Among 13 films that contain gallium, the one sought has a band gap of 0.787 eV, allowing 0.080 eV. Its band gap is obtained candidate by candidate with PBEsol in VASP. Known values of the mean nearest-neighbour distance from earlier calculations are collected for all candidates here.

| candidate | crystal structure | film | mean nearest-neighbour distance (Å) |
|---|---|---|---|
| Ga2NiPt(110) | P4/mmm | 4.2 Å | 2.5246 |
| AlGaS3(100) | C2/m | 7.6 Å | 2.2778 |
| AlGa2N3(11-20) | P3m1 | 9.5 Å | 1.8757 |
| Ga3AsPN(010) | Cm | 3.7 Å | 2.0210 |
| AlGa2P3(11-20) | P3m1 | 5.8 Å | 2.3367 |
| AlGaO3(100) | C2/m | 5.8 Å | 1.8389 |
| Li3MgAl2Ga2(110) | – | 9 Å, Mg at the surface | 2.6779 |
| Ga4InAs2P3(11-20) | R3m | 4.0 Å | 2.3386 |
| ZnGaNi2(110) | P4/mmm | 6.1 Å | 2.4195 |
| BaGaAg2(11-20) | R-3m | 4.6 Å | 2.8040 |
| Ga5P4N(100) | Imm2 | 3.7 Å | 2.1134 |
| Ga3Sb2As(100) | I-4m2 | 10.6 Å | 2.5445 |
| GaIn3As2P2(010) | Cm | 4.2 Å | 2.4333 |

Among films that contain gallium, a larger mean nearest-neighbour distance has mostly gone with a smaller band gap in earlier results, and the search uses this to choose.

Starting with AlGa2P3(11-20) gives 0.352 eV.

With the result too low, AlGaS3(100) is chosen for its smaller mean nearest-neighbour distance of 2.2778 Å. It returns 0.739 eV.

Here the crystal that was looked for is found, and no further candidates are needed.